Using PET-OMat-S in UPET, we searched among 15 crystals of space group R3m for one whose maximum zone-centre phonon frequency without LO shift is 401.3 cm⁻¹, allowing a deviation of 20.0 cm⁻¹, and calculated the candidates one by one. As a starting point, the volume per atom of each candidate, obtained in earlier calculations, is given in the table below.

```
candidate    volume per atom (Å³)
ZnAlAsS                      22.0
Y2Pt2BiSb                    24.8
SrTiNi2P2                    17.4
In2Ni3PBr                    17.2
AlGa2In2Sb5                  32.7
AlFeAs2O6                    12.5
Sc2AlGaN4                    10.3
Ga4Sb2PN                     22.8
Ta2Nb3V2C7                   10.7
Mn2CdPdSb2                   22.7
AlGa6P4N3                    16.7
Y2ZnP2Br2                    28.1
CuAgBr2                      26.8
Cd3Hg2Se3S2                  28.7
Si7Sn                        22.1
```

For crystals of space group R3m, previous results indicate that the maximum zone-centre phonon frequency without LO shift tends to be lower where the volume per atom is larger, and the choice of the next candidate followed this trend.

The first candidate was SrTiNi2P2, whose maximum zone-centre phonon frequency without LO shift came out as 331.6 cm⁻¹. This is too low, so we turned next to a crystal with a smaller volume per atom, namely AlGa6P4N3, whose volume per atom is 16.7 Å³. It gave 677.7 cm⁻¹. Since the value lay above the target, the next candidate was In2Ni3PBr, which has a larger volume per atom of 17.2 Å³, and its calculation returned 411.6 cm⁻¹. The search therefore stopped with this crystal as the one being looked for.